# Finding the pressure that gives Ge4Te3Se (C2/m) the wanted lattice parameter c

Problem: at which pressure does the lattice parameter c of Ge4Te3Se (C2/m) reach 7.01 Å, to within 0.01 Å? We answer this with LDA calculations in CP2K 2026.2. Keep in mind that calculations are available only at 0, 2, 4 and 8 GPa, so the answer has to be one of these settings.

Starting at 0 GPa, we find 7.09 Å. So far the result is too high. Recall that pressure usually shortens the lattice parameters. Following that, we try 2 GPa next and obtain 7.01 Å. That is within the tolerance, which ends the search after two runs.